### Screening crystals that contain oxygen by volume per atom

Which of 11 crystals that contain oxygen has a volume per atom of 11.350 Å³, within 0.200 Å³? We calculate the volume per atom with MACE-MPA-0 in MACE 0.3.16, one candidate at a time.

The table gives the known mean atomic mass of each candidate.

| candidate | structure | mean atomic mass (u) |
|---|---|---|
| HfSnO3 | P4mm | 69.04 |
| TaNbAl2O8 | Cm | 37.98 |
| BaSrZrHfO6 | P4_2/mmc | 59.07 |
| Ge2PNO | Cc | 41.25 |
| Na5In3O4 | Pmm2 | 43.62 |
| ZnGeO3 | Cm | 37.20 |
| RbHf2InO6 | P4/mmm | 65.33 |
| ReMo2O9 | P-3m1 | 43.51 |
| HfTi3O8 | I-42m | 37.51 |
| La2GaRuO6 | I4/m | 54.46 |
| GaInO3 | P6_3/mmc | 46.51 |

Earlier results for crystals that contain oxygen show a trend: the mean atomic masses and volumes per atom mostly rise together. This trend steers the choice of the next candidate.

1. The first candidate is BaSrZrHfO6, with a volume per atom of 14.818 Å³.
2. That is too high, so the next candidate has a lower mean atomic mass: ReMo2O9, at 43.51 u. It gives 14.052 Å³.
3. The result exceeds the target. We move to a lower mean atomic mass and pick ZnGeO3 (37.20 u), which gives 11.424 Å³.

This is the crystal sought. The search takes three runs in all.